WMoN2 (Pmm2): reaching a target volume per atom by varying the strain along [010] under uniaxial stress

The question here is at which strain along [010] under uniaxial stress the volume per atom of WMoN2 (Pmm2) comes to 10.212 Å³, to within 0.005 Å³. Calculations with r2SCAN+rVV10 in VASP are used to find it. Calculations can be run only at the settings -0.75, 0, +0.75 and +1.5 %.

At 0 %, the first calculation yields 10.149 Å³. We know that stretching a crystal usually gives it more volume. With the current value too low, this points to +1.5 % as the next setting, and the run there gives 10.215 Å³. This is within the tolerance, so the search ends here. Between the runs, a value of exactly 10.212 Å³ would be expected at roughly +1.432 %.